We want to find the biaxial strain in the (0001) plane at which Mo4Se7S (P3m1) has a volume per atom of 19.101 Å³, within 0.020 Å³. The runs are done with PBE+D3(BJ) in VASP. Keep in mind that calculations are available only at -1.5, -1, -0.5 and 0 %, so the answer has to be one of these settings.

At -1.5 %, the first calculation yields 18.948 Å³. So far the result is too low. Recall that stretching a crystal usually gives it more volume. Following that, we try -0.5 % next and obtain 19.254 Å³. A straight line through the last two runs reaches the target at about -1.00 %. The nearest available setting is -1 %, which gives 19.101 Å³. The target is met within the tolerance, and the search is complete.